This report follows a search among 8 sheets that contain hafnium. The target is an effective hole mass of 0.262 mₑ within 0.009 mₑ, and we calculate each candidate with optB88-vdW in CP2K. Earlier calculations provide the minimum direct gap of each candidate, listed below.

\begin{tabular}{lrr}
\hline
candidate & form & minimum direct gap (eV) \\
\hline
HfPtSe2S2 & single layer & 0.97 \\
HfNCl & single layer & 2.35 \\
ZrHfS4 & 2 layers & 1.13 \\
HfO2 & single layer & 5.32 \\
HfSeS & 2 layers & 0.83 \\
Hf3Se5S & 2 layers & 1.43 \\
Hf2SnS6 & single layer & 1.58 \\
HfSe2 & single layer & 1.51 \\
\hline
\end{tabular}

The choice follows a trend from earlier results for sheets that contain hafnium: where the minimum direct gap is larger, the effective hole mass is mostly larger.

Our first calculation, for HfO2, yields an effective hole mass of 1.607 mₑ. Too high. We therefore turn to ZrHfS4, whose minimum direct gap is smaller at 1.13 eV, and obtain 0.264 mₑ. The result identifies this crystal as the one sought, which completes the search.